The mean nearest-neighbour distance of Sb2S3 (R-3m) is to reach 2.707 Å within 0.001 Å. The biaxial strain in the (0001) plane needed is found by calculations with PBE+D3(BJ) in ABINIT. The available settings are limited to -1.5, -1, -0.5 and 0 %.

Run 1 at −0.5 %: 2.702 Å. Current value: too low. Because stretching a crystal usually moves its atoms apart, the search moves to 0 % and obtains 2.707 Å. That matches 2.707 Å within tolerance, and the search stops here, after two runs.